The task is to find the biaxial strain in the (10-10) plane that brings the volume per atom of SiC (wurtzite) to 10.13 Å³ within 0.03 Å³. To this end, calculations were performed with PBEsol in CP2K 2026.2. Runs are possible at -1.5, -0.75, 0, +0.75 and +1.5 % and at no other settings.

The initial run was made at 0 % and produced 10.39 Å³. It is established that stretching a crystal usually gives it more volume. Given that the value so far is too high, the next setting to examine is -1.5 %, and its result is 10.14 Å³. The search is therefore complete, having required two runs in total.